### Electron affinity of single layers: selection of a candidate

The aim is to find which of 11 single layers has an electron affinity of 4.323 eV, within 0.040 eV. The electron affinity is calculated for one candidate at a time with rSCAN in GPAW 26.7.0. The geometries were taken from earlier relaxations with PBE.

Earlier calculations provide the band gap for all candidates, as listed below.

```
candidate   band gap (eV)
Ga6Te2SeS3           2.08
Bi3SbTe6             1.06
Bi2Se3               1.39
NbVS4                0.25
CaCdCl4              4.63
GaInSe2              1.84
Sb2Te3               0.86
Bi2Te3               1.20
Sb2Se3               0.96
As2Se3               0.86
CrMoGe2Te6           0.51
```

For single layers, earlier results indicate that the electron affinity is mostly smaller when the band gap is larger. This rule guided the next choice.

The first calculation is for Sb2Te3 and gives 4.373 eV.

The result is too high, so a crystal with a larger band gap is chosen next: Sb2Se3, with 0.96 eV. It gives 4.473 eV.

The value for Sb2Se3 is further from the target than expected from its band gap, which shows that band gap is not all that counts. Since the value is too high, the next candidate should have a larger band gap. Bi2Te3 (1.20 eV) is chosen and gives 4.525 eV.

The rule of thumb fails for Bi2Te3, whose result is further from the target. So the band gap is not the only relevant quantity. Because the result is too high, GaInSe2 is calculated next, as its band gap of 1.84 eV is larger. It gives 4.299 eV.

The result matches the target of 4.323 eV, so this is the crystal sought. The search took four runs.